For W4Te3S5 (Cm), the question is which biaxial strain in the (100) plane gives a mean nearest-neighbour distance of 2.474 Å, to within 0.001 Å. It is answered with PBE+D3(BJ) calculations in the unnamed plane-wave code. The available settings are limited to -3.6, -2.4, -1.2 and 0 %.

The first run, at 0 %, gives 2.481 Å. The value so far is too high. Since stretching a crystal usually moves its atoms apart, the next setting is -1.2 %, which gives 2.475 Å. That is close enough to 2.474 Å, and the search finishes here.